The aim is to find which of 8 films that contain molybdenum has a density of states near the Fermi level of 1.139 states/eV per atom, to within 0.030 states/eV per atom. The density of states near the Fermi level is calculated for one candidate at a time with r2SCAN in VASP. The candidates and their mean nearest-neighbour distance, as obtained in earlier calculations, are tabulated below.

| candidate | crystal structure | film | mean nearest-neighbour distance (Å) |
|---|---|---|---|
| Mo2Si3Ge(010) | Amm2 | 9.1 Å | 2.54 |
| WMoN(100) | I-4m2 | 6.3 Å | 2.09 |
| TiMo(010) | Cmmm | 9.3 Å | 2.67 |
| VMoN2(10-10) | P-3m1 | 4.8 Å | 2.02 |
| WMoC2(11-20) | P-6m2 | 8.7 Å | 2.13 |
| Nb2Mo3(110) | I4/mmm | 4.5 Å | 2.57 |
| MoB(001) | Cmcm | 6.1 Å | 2.03 |
| Ti2Mo3(100) | C2/m | 12.7 Å | 2.59 |

For films that contain molybdenum, previous results indicate that the density of states near the Fermi level is mostly higher where the mean nearest-neighbour distance is larger, and the search makes use of this. A first calculation, for MoB(001), returns 0.625 states/eV per atom. Since the result is below the target, Mo2Si3Ge(010) is chosen next for its larger mean nearest-neighbour distance of 2.54 Å. Its result is 0.398 states/eV per atom. With Mo2Si3Ge(010) the value drifted away from the target instead of approaching it. This indicates that the mean nearest-neighbour distance is not the whole story, and the search continues. With the value below the target, a candidate with a larger mean nearest-neighbour distance is needed, and Ti2Mo3(100) (2.59 Å) gives 1.054 states/eV per atom. This is too low, so a crystal with a larger mean nearest-neighbour distance comes next: TiMo(010), whose mean nearest-neighbour distance is 2.67 Å. It gives 1.147 states/eV per atom. That matches the target of 1.139 states/eV per atom to within tolerance, so this crystal is the one sought, found after four runs.